## Matching a chosen band gap within crystals that contain tin

One at a time, 10 crystals that contain tin are calculated with PBEsol in VASP until one has a band gap of 2.7 eV, within 0.1 eV.

Earlier calculations give the volume per atom of each candidate, as listed below.

```
candidate            volume per atom (Å³)
GeSn2Pb4C (Pm)                      26.38
CuAuSn2 (Pmma)                      20.47
ZnAg2SnS4 (I-42m)                   22.24
ZrHfSnO6 (P3m1)                     10.81
TiSnS4 (Pc)                         19.04
ZrHfSnPbO6 (F-43m)                  13.98
TaSn2BiO6 (Amm2)                    16.15
Si4GeSn (I-4m2)                     22.56
AgAu5Sn6 (P-3m1)                    22.48
Ba3HfSn2O9 (P4/mmm)                 14.11
```

Earlier results for crystals that contain tin show that those with a larger volume per atom mostly have a smaller band gap. This guides the choice here, though the rule is drawn from crystals that contain tin only. The search starts with AgAu5Sn6, whose band gap comes out at 0.0 eV. Since the value is too low, ZrHfSnO6 is chosen for its smaller volume per atom of 10.81 Å³. Its result is 2.7 eV. This is the crystal in question, and the search ends.